At which pressure does the lattice parameter a of Si2N2O (Cmc2_1) reach 8.8180 Å, within 0.0200 Å? Calculations with PBEsol in VASP answer this question. Calculations can only be run at 0, 5, 10 and 20 GPa.

With the first setting, 0 GPa, the value is 8.9308 Å. It is known that pressure usually shortens the lattice parameters. As the current value is too high, the next setting is 5 GPa, and it gives 8.8238 Å. That is close enough to 8.8180 Å, so the search stops after two runs.